Among 12 crystals that contain arsenic, a crystal is sought whose bulk modulus equals 102.10 GPa to within 4.00 GPa. Candidates are calculated one after the other with PET-OMAD-S in UPET. Values of the volume per atom, known from earlier calculations, are tabulated below for all candidates.

| candidate | volume per atom (Å³) |
|---|---|
| Ga5AsP2N2 (R3m) | 16.8 |
| AlIn4SbAsP3 (P1) | 26.3 |
| TaWMoAs3 (P3m1) | 16.2 |
| B4SbAs2P (Pmm2) | 14.0 |
| RbSr2AsI2 (P-6m2) | 38.0 |
| Ga2BSbAs2 (P3m1) | 21.0 |
| AlGa2Sb2As (Cm) | 26.6 |
| AlGaIn2As4 (P-42m) | 25.4 |
| Al3Ga2In4Sb3As6 (Cm) | 27.1 |
| Al4SbAsN2 (P-42m) | 16.5 |
| Ga6SbAs2P3 (C2) | 22.2 |
| Cs2AgAsBr6 (Fm-3m) | 31.7 |

Earlier results for crystals that contain arsenic show that those with a larger volume per atom mostly have a lower bulk modulus. This guides the choice of candidates.

1. A first calculation for Ga6SbAs2P3 yields 67.89 GPa.
2. The result lies below the target. Moving to a smaller volume per atom, the next candidate is Ga5AsP2N2, at 16.8 Å³, and it gives 96.30 GPa.
3. A straight line through the last two results puts the target at a volume per atom of about 15.7 Å³. TaWMoAs3 comes nearest among those left, at 16.2 Å³. It gives 190.00 GPa.
4. Since the value is too high, a candidate with a larger volume per atom follows, namely Al4SbAsN2 with 16.5 Å³. The calculation gives 101.00 GPa.

This crystal is therefore the one sought, and the search ends.